### Density of states near the Fermi level among films that contain tantalum

Among 13 films that contain tantalum, the one sought has a density of states near the Fermi level of 0.81 states/eV per atom, allowing 0.02 states/eV per atom. Its density of states near the Fermi level is obtained candidate by candidate with PBEsol in VASP.

The table lists the mean nearest-neighbour distance for each candidate, known from earlier calculations.

| candidate | crystal structure | film | mean nearest-neighbour distance (Å) |
|---|---|---|---|
| TaNbCN(11-20) | R-3m | 7.8 Å | 2.1016 |
| TaWSi(010) | Ima2 | 6.0 Å | 2.4970 |
| TaW2Mo3(010) | Cmm2 | 9.0 Å | 2.6808 |
| TiTa2Mo3(010) | – | 14 Å, Ti at the surface | 2.7042 |
| TaNb2CN2(010) | Imm2 | 4.4 Å | 2.1236 |
| Ta3Ga2(100) | P4/mbm | 10.2 Å | 2.5835 |
| Ta2WN3(11-20) | – | 9 Å, W at the surface | 2.1313 |
| ScTaC2(11-20) | R-3m | 9.5 Å | 2.1311 |
| TaNbAsP(010) | Imm2 | 10.2 Å | 2.5118 |
| TaVO4(100) | Cmmm | 6.6 Å | 1.8782 |
| Ta3Ag(001) | – | 13 Å, Ag at the surface | 2.8136 |
| TaC(110) | – | 8 Å, Ta at the surface | 2.1418 |
| TaAlRu2(110) | P4/mmm | 8.7 Å | 2.5884 |

For films that contain tantalum, earlier results show that the density of states near the Fermi level is mostly higher where the mean nearest-neighbour distance is larger. This rule guides which candidate comes next.

For ScTaC2(11-20), the first candidate, the calculation gives 0.29 states/eV per atom.

With the result too low, Ta3Ag(001) is chosen for its larger mean nearest-neighbour distance of 2.8136 Å. It returns 0.92 states/eV per atom.

The last two points, taken on a straight line, suggest a mean nearest-neighbour distance of about 2.6944 Å. The best remaining match is TiTa2Mo3(010), with 2.7042 Å, and its result is 0.99 states/eV per atom.

The rule of thumb fails for TiTa2Mo3(010), whose result moved away from the target. The search continues with this in mind, as mean nearest-neighbour distance is not all that matters. With the result too high, TaNbAsP(010) is chosen for its smaller mean nearest-neighbour distance of 2.5118 Å. It returns 0.56 states/eV per atom.

Joining the two latest results by a straight line points to a mean nearest-neighbour distance of roughly 2.6237 Å. TaAlRu2(110), with 2.5884 Å, is nearest among those left and yields 0.58 states/eV per atom.

Since the result falls short of the target, TaW2Mo3(010) follows, its mean nearest-neighbour distance being larger at 2.6808 Å. The result is 0.82 states/eV per atom.

This is the crystal the search was looking for, found after six runs.